## Matching a wanted band gap within crystals of space group P4mm

We are looking among 12 crystals of space group P4mm for one with a band gap of 1.93 eV, give or take 0.08 eV. Each candidate is calculated separately with AM05 in Quantum ESPRESSO 7.5.

Earlier calculations provide the volume per atom for every candidate, listed in the following table.

```
candidate  volume per atom (Å³)
CsNbO3                     18.0
CaIn2Si2                   27.3
BaTiSe3                    25.2
NaNbO3                     12.5
LiNbO3                     12.6
AgNbO3                     12.5
BaTiS3                     21.8
KNbO3                      12.9
BaTiO3                     12.9
PbZrO3                     14.5
SnPbO3                     13.8
SrTiO3                     11.9
```

We can use what is known for crystals of space group P4mm. In earlier results, those with a larger volume per atom mostly had a smaller band gap, so that is how we pick. For SnPbO3, the first candidate, the band gap is 1.07 eV. Too low. We move to a smaller volume per atom and take SrTiO3, with 11.9 Å³, which gives 1.87 eV. That matches the target 1.93 eV within the tolerance, so this is the crystal we wanted.